Au (bcc): the share of Au replaced by W that gives a lattice parameter a of 3.248 Å within 0.005 Å is sought. Each run uses PBE in Quantum ESPRESSO. Only 0, 25, 50, 75 and 100 % are open for calculation.

The starting run, at 0 %, yields 3.302 Å. Run one sat at the edge of the available settings and came out too high. With one side left to search, 25 % is next. Result: 3.259 Å. The step went the right way but too little. At 75 % the result is 3.212 Å. Between 25 % and 75 % the target is crossed, so 50 % is tried: 3.233 Å. No setting meets the target. 25 % and 50 % are neighbours, and 3.248 Å lies between their results, but neither result is within tolerance. The closest is 25 % at 3.259 Å. A straight line between the two results reaches 3.248 Å at about 36 %.